### Biaxial strain in the (111) plane as a control on the in-plane stress of Al3In (Cu3Au type)

Which biaxial strain in the (111) plane gives Al3In (Cu3Au type) an in-plane stress of 0.9 GPa, within 0.1 GPa? We answer this with PBE calculations in the unnamed plane-wave code. Here the calculation accepts only a few settings, namely -1.5, -0.75, +0.75 and +1.5 %.

At −1.5 %, our first run yields −1.6 GPa. The value so far is too low. Since more stretching needs more tensile stress, we move to −0.75 %, which gives −0.6 GPa. A straight line through the last two runs reaches the target at about +0.38 %. The nearest available setting is +0.75 %, which gives 0.4 GPa. The last two runs, joined by a straight line, put the target at about +1.50 %. We take +1.5 % as the nearest setting and find 0.9 GPa. That value lies close enough to the target, 0.9 GPa, and we stop after four runs.